## Finding a wanted elastic constant C11 among crystals that contain barium

My question here is which of 16 crystals that contain barium reaches an elastic constant C11 of 243 GPa, with a tolerance of 9 GPa. I answered it by calculating candidates one after another with PET-MAD-S 1.6 in UPET 0.3.1. From earlier calculations, the volume per atom of each candidate is already known. I list these values in the following table.

| candidate | structure | volume per atom (Å³) |
|---|---|---|
| BaCuTe2 | P4/nmm | 30.81 |
| Ba2AuN | R3m | 27.96 |
| BaLaCd4 | F-43m | 27.44 |
| BaIn2P2 | P6_3/mmc | 28.09 |
| Ba2MgWSe6 | Fm-3m | 26.53 |
| Ba2ZrPbO6 | P4/mmm | 15.35 |
| BaF2 | fluorite | 19.76 |
| Ba2HfO4 | I4/mmm | 16.68 |
| Ba4CdHgSn2 | R-3m | 37.70 |
| BaNaF3 | cubic perovskite | 14.84 |
| Ba2Hf2H3N3 | P-4m2 | 14.95 |
| Ba4BiSb | I4mm | 43.70 |
| BaMgCl2F2 | R-3m | 22.28 |
| BaSrCu2S2F2 | P4mm | 17.84 |
| Ba2InSbO6 | P4/mmm | 14.46 |
| BaZn2TeC | P3m1 | 22.18 |

Earlier results for crystals that contain barium show that those with a larger volume per atom mostly have a lower elastic constant C11. I use this to guide the choice of the next candidate. The search starts with BaF2. Its elastic constant C11 is 95 GPa. This is too low, so I turned to a crystal with a smaller volume per atom: Ba2InSbO6, whose volume per atom is 14.46 Å³. It gives 275 GPa. A linear estimate from the last two results places the target near a volume per atom of 15.40 Å³. The closest remaining candidate is Ba2ZrPbO6 (15.35 Å³), which gives 273 GPa. As the value is too high, I went on to BaSrCu2S2F2, whose volume per atom of 17.84 Å³ is larger. The calculation gives 119 GPa. From the last two results, a linear estimate gives a volume per atom of about 15.84 Å³ for the target. The candidate left with the closest volume per atom is Ba2HfO4 (16.68 Å³), and it gives 239 GPa. This crystal is the one sought, and five runs were enough to find it.